Of 8 crystals of space group Cmmm, one is sought whose minimum direct gap is 2.9 eV, within 0.1 eV. Runs use TPSS in VASP, one candidate after another. Geometries come from an earlier relaxation with PBEsol. The table lists the mean atomic mass of each candidate, which is already known.

```json
[
  {"candidate": "NaLiTa2O6", "mean atomic mass (u)": 49},
  {"candidate": "SiTeO4", "mean atomic mass (u)": 37},
  {"candidate": "TaBiO4", "mean atomic mass (u)": 76},
  {"candidate": "NbSbO4", "mean atomic mass (u)": 46},
  {"candidate": "GeSnO4", "mean atomic mass (u)": 43},
  {"candidate": "Ba2SrHf3O9", "mean atomic mass (u)": 69},
  {"candidate": "GeTeO4", "mean atomic mass (u)": 44},
  {"candidate": "VInO4", "mean atomic mass (u)": 38}
]
```

Earlier results for crystals of space group Cmmm show that those with a higher mean atomic mass mostly have a larger minimum direct gap. This guides the choice here, though the rule is drawn from crystals of space group Cmmm only.

Starting with GeSnO4, the result is 1.2 eV. The result falls short. Choosing a higher mean atomic mass leads to Ba2SrHf3O9 (69 u), which gives 4.0 eV. That is too high, so next comes a crystal with a lower mean atomic mass: NaLiTa2O6, at 49 u. It gives 2.9 eV. This is the crystal in question, and the search ends.